We want to find the pressure that brings the width of the top valence band of CdSe (wurtzite) to 1.58 eV, give or take 0.01 eV, using PBE in the unnamed plane-wave code. Runs can be done at -2, -1, 0, 0.3, 0.7, 3, 5, 7.5 and 10 GPa, but not at any setting in between or beyond.

The first run, at 0 GPa, gives 1.56 eV.
That is too low, and one run does not show which way to go, so a second run is made at -2 GPa. It gives 1.42 eV.
Drawing a straight line through the last two points puts the target near 0.29 GPa, so we run at 0.3 GPa, the closest setting available, and get 1.58 eV.
That meets the target of 1.58 eV. The search is complete after three runs.